Hf3TiO8 (Pmmm): pressure required for a given lattice parameter a

Task: find the pressure at which the lattice parameter a of Hf3TiO8 (Pmmm) reaches 3.516 Å, within 0.001 Å. Calculations use rev-vdW-DF2 in CP2K. Calculations are restricted to the settings 0, 1.5, 3 and 4.5 GPa.

The initial calculation is made at 0 GPa and returns 3.539 Å. Status: the value is too high. It is known that pressure usually shortens the lattice parameters. Setting 3 GPa lies on the side this indicates, and its result is 3.523 Å. The last two runs, joined by a straight line, point to roughly 4.3 GPa. Run at 4.5 GPa: 3.516 Å. That meets the target of 3.516 Å within the set tolerance, so no further runs are needed.

All runs from this section are given below in order of execution.

| pressure (GPa) | a (Å) |
|---|---|
| 0 | 3.539 |
| 3 | 3.523 |
| 4.5 | 3.516 |